LiScFe2O4 (P4/mmm): finding the pressure that gives the wanted density

Here we look for a pressure that brings the density of LiScFe2O4 (P4/mmm) to 4.869 g/cm³. The tolerance is 0.020 g/cm³. The runs use PBE in VASP. Pick from 0, 2, 4, 6 and 8 GPa. Those are the only settings we can run.

At 0 GPa, the first run gives 4.615 g/cm³.

With the value too low, we look to what we know: pressure raises the density. This points to 4 GPa, which gives 4.789 g/cm³.

A straight line through the last two runs reaches the target at about 5.8 GPa. The nearest available setting is 6 GPa. It gives 4.864 g/cm³.

The search ends here, after three runs, since this result meets the target within the tolerance.